### Screening of crystals that contain hafnium for minimum direct gap

The task is to identify which of 12 crystals that contain hafnium has a minimum direct gap of 2.91 eV, within 0.10 eV. The minimum direct gap is calculated for one candidate at a time with PBEsol in GPAW.

The table below lists the formation energy of each candidate, as known from earlier calculations.

```
candidate,structure,formation energy (eV/atom)
Ba3ZrHf2O9,P4/mmm,-3.40
Hf3SiO8,I-42m,-3.34
CsKHfF6,P3m1,-3.41
ZrHfPb2O6,I4mm,-2.54
Mg2HfTiO6,P4mm,-2.82
HfGeSn2As4,Cm,0.04
Hf2GeSnO8,P2/m,-2.59
HfZnCu2S4,I-42m,-0.80
Mg2HfTiO6,Pmm2,-2.81
HfSi2GeO8,Imm2,-2.55
HfTiO4,I4_1/a,-3.32
ZrHfSn2O6,Pmm2,-2.50
```

Earlier results for crystals that contain hafnium show that those with a higher formation energy mostly have a smaller minimum direct gap. This guides the choice of the next candidate.

The first candidate is ZrHfSn2O6, whose minimum direct gap comes out as 1.93 eV. To raise the result, the next crystal has a lower formation energy: HfTiO4, at −3.32 eV/atom. Its calculation gives 3.38 eV. Using a linear estimate from the last two results, the target corresponds to a formation energy of about −3.05 eV/atom. Mg2HfTiO6 (P4mm) is closest with −2.82 eV/atom, and its calculation yields 3.06 eV. A straight line through the last two results puts the target at a formation energy of about −2.59 eV/atom. Of the remaining candidates, Hf2GeSnO8 comes nearest (−2.59 eV/atom), and it gives 1.89 eV. Drawing a straight line through the two most recent results gives a formation energy of roughly −2.79 eV/atom. Among those left, Mg2HfTiO6 (Pmm2) (−2.81 eV/atom) is nearest and yields 2.92 eV. This is the crystal that was sought, and the search ends.